Goal: a band gap of 2.79 eV, to within 0.20 eV. The candidates are 12 crystals of space group C222 that contain oxygen. LDA calculations in VASP 6.6.1 are run for one at a time.

Earlier calculations give the volume per atom of each candidate. The table lists them.

```
candidate  volume per atom (Å³)
HfTi3O8                   11.69
TiGe2O6                   17.35
ZrSi2O6                   16.91
Zr3HfO8                   13.85
TiSn3O8                   12.93
Nb3WO8                    11.14
ZrHfSi2O8                 11.10
HfSi2O6                   16.66
Nb3VO8                    10.99
Si2SnO6                   15.95
NbW3O8                    10.70
NbV3O8                    10.97
```

Earlier results for crystals of space group C222 that contain oxygen show a trend. Those with a larger volume per atom mostly have a larger band gap. This guides the choice. The search begins with TiGe2O6. It gives 4.12 eV. Above target, so the search turns to a smaller volume per atom. Si2SnO6 has 15.95 Å³ and gives 3.29 eV. The value is above the target. Next is Zr3HfO8, with a smaller volume per atom of 13.85 Å³. It gives 3.96 eV. For Zr3HfO8, the value went the wrong way. So volume per atom alone does not decide the result. We continue. To lower the result, HfTi3O8 is chosen for its smaller volume per atom of 11.69 Å³. It gives 2.24 eV. Linear estimate: volume per atom near 12.38 Å³. Of the remaining crystals, TiSn3O8 is closest (12.93 Å³). The calculation gives 2.76 eV. It meets the tolerance. This crystal is the answer, found after five runs.